## Finding the right pressure for a chosen mean nearest-neighbour distance in ZnSnO2 (P4mm)

The task is to find the pressure at which ZnSnO2 (P4mm) has a mean nearest-neighbour distance of 2.0821 Å, within 0.0006 Å, using r2SCAN+D3(BJ) calculations in the unnamed code. Not every setting is open to calculation. Runs can be carried out at 0, 1, 2 and 4 GPa only.

A first calculation is made at 0 GPa. It returns 2.0857 Å. It is well established that pressure usually brings the atoms closer together. Given that the current value is too high, 1 GPa is the natural next choice, and it yields 2.0821 Å. With that, the target of 2.0821 Å is met within the tolerance after two runs.